Suppose a bulk modulus of 28.70 GPa is required, within 2.00 GPa. Which of 15 crystals that contain tin provides it? We calculate candidates one at a time, using UPET with PET-MAD-S 1.6. For each candidate, the formation energy from earlier calculations is listed here.

```json
[
  {"candidate": "Si4SnC5", "structure": "I-4", "formation energy (eV/atom)": -0.078},
  {"candidate": "Ge2Sn4Te3Se3", "structure": "P2/m", "formation energy (eV/atom)": -0.215},
  {"candidate": "Mg2GeSnP4", "structure": "I-4", "formation energy (eV/atom)": -0.404},
  {"candidate": "Si4Ge4SnC", "structure": "Cm", "formation energy (eV/atom)": 0.202},
  {"candidate": "Ge4Sn2Pb3C", "structure": "R3m", "formation energy (eV/atom)": 0.445},
  {"candidate": "Cd2SnS3", "structure": "P2_1/m", "formation energy (eV/atom)": -0.633},
  {"candidate": "Ca3La3Sn2", "structure": "Pmmm", "formation energy (eV/atom)": -0.477},
  {"candidate": "CuPdSn2", "structure": "Pmma", "formation energy (eV/atom)": -0.211},
  {"candidate": "CdCu2SnTe4", "structure": "Aem2", "formation energy (eV/atom)": -0.228},
  {"candidate": "CuAg2Sn", "structure": "Pmm2", "formation energy (eV/atom)": 0.092},
  {"candidate": "InAgAuSn", "structure": "P3m1", "formation energy (eV/atom)": -0.086},
  {"candidate": "Sn6Te2Se3S", "structure": "C2/m", "formation energy (eV/atom)": -0.354},
  {"candidate": "CsRbSnF6", "structure": "P3m1", "formation energy (eV/atom)": -3.019},
  {"candidate": "Cd4GeSn3As8", "structure": "C2", "formation energy (eV/atom)": -0.178},
  {"candidate": "Si4Ge6SnPb", "structure": "Pmm2", "formation energy (eV/atom)": 0.080}
]
```

Since earlier results for crystals that contain tin show that a higher formation energy mostly comes with a higher bulk modulus, the formation energy serves as a guide. Starting with Ge4Sn2Pb3C, the calculation gives a bulk modulus of 53.23 GPa. To bring the value down, Si4SnC5 is calculated (formation energy -0.078 eV/atom, lower): 193.69 GPa. For Si4SnC5, the outcome runs against the tendency, so formation energy does not account for everything. The search goes on. To bring the result down, the search picks a crystal with a lower formation energy: CsRbSnF6 (-3.019 eV/atom). It gives 27.55 GPa. Here we have found the crystal in question, and no further run is needed.